Finding a target minimum direct gap among crystals that contain rubidium

This part of the data set asks which of 11 crystals that contain rubidium has a minimum direct gap of 3.276 eV, within 0.200 eV. The minimum direct gap is calculated for one candidate at a time with HSE06 in VASP 6.6.1. Structural relaxation was done beforehand with r2SCAN, and the values here were calculated on those structures. Each candidate's mean atomic mass was available from the start and is listed below.

```
candidate,structure,mean atomic mass (u)
Rb2GeF6,Fm-3m,39.7
RbZn4As3,P4/mmm,71.5
Rb2NaRhF6,Fm-3m,41.1
RbIO3,R3m,52.1
Rb2O,antifluorite,62.3
Rb2CdSeSO6,R-3m,44.6
Rb2NbSbO6,Fm-3m,48.2
Rb3LiO2,Pn-3m,49.2
Rb2PtC2,P-3m1,78.0
RbMnBi,P4/nmm,116.5
CsRbAgSbCl6,F-43m,66.1
```

Within crystals that contain rubidium, previous results show an opposite trend between the two properties: as the mean atomic mass increases, the minimum direct gap mostly decreases. The next candidate is chosen with this in mind.

First, Rb2NaRhF6 is calculated. Its minimum direct gap is 4.476 eV.

The last result is too high, so a crystal with a higher mean atomic mass is next: RbIO3, whose mean atomic mass is 52.1 u. It gives 3.930 eV.

Drawing a straight line through the last two points gives a mean atomic mass of roughly 65.3 u for the target, and the nearest remaining candidate, CsRbAgSbCl6 (66.1 u), yields 3.273 eV.

This is the crystal that was looked for, found after three runs.